Calculations with PET-OMat-S+D3(BJ) in UPET are made, candidate by candidate, to find which of 16 crystals that contain mercury reaches a maximum zone-centre phonon frequency without LO shift of 253 cm⁻¹ within 8 cm⁻¹. The table below lists the volume per atom of each candidate, taken from earlier calculations.

| candidate | structure | volume per atom (Å³) |
|---|---|---|
| Mn3HgSeS3 | Pm | 23.2 |
| Cd3HgSeS3 | P3m1 | 26.2 |
| Hg2TeSe | P-4m2 | 32.3 |
| HgTe | P3_221 | 30.4 |
| HgPbS2 | P3m1 | 28.9 |
| MgZn3Hg2Se6 | P31m | 25.3 |
| Mg3HgSeS3 | Pm | 23.9 |
| ZnCdHgSe3 | P3m1 | 26.9 |
| Hg4Te3Se | P-43m | 33.8 |
| Zn2HgTe3 | P3m1 | 30.4 |
| Zn3HgSeS3 | R3m | 21.7 |
| CdHgCl4 | C2/m | 25.7 |
| ZnHgNCl | P3m1 | 21.0 |
| Cu2HgGeTe4 | I-42m | 28.2 |
| Zn3HgSeS3 | P3m1 | 21.8 |
| Hg2SeS | Pmc2_1 | 27.7 |

Among crystals that contain mercury, a larger volume per atom has mostly gone with a lower maximum zone-centre phonon frequency without LO shift in earlier results. The choice of candidate is guided by this. The maximum zone-centre phonon frequency without LO shift of Zn2HgTe3, taken first, comes out as 186 cm⁻¹. A smaller volume per atom is sought because the last value is too low. The candidate Hg2SeS (27.7 Å³) is taken and gives 254 cm⁻¹. This result is close enough to 253 cm⁻¹, and the crystal is taken as the one sought. In total, two runs were made.